Pressure as a means of setting the lattice parameter a of ZrRu3C (Pm-3m)

Using UPET with PET-OMat-S, we determine the pressure at which the lattice parameter a of ZrRu3C (Pm-3m) comes to 4.0895 Å, allowing a tolerance of 0.0020 Å. Runs are limited to 0, 2, 4 and 6 GPa, and no intermediate settings are available.

A first calculation is made at 2 GPa and gives 4.0796 Å.
So far the value is too low. It is known that pressure usually shortens the lattice parameters. The search therefore moves to 0 GPa, which gives 4.0903 Å.
This lies within the tolerance, and the search is complete after two runs in total.
Interpolated between the calculated points, 4.0895 Å is reached at about 0.15 GPa.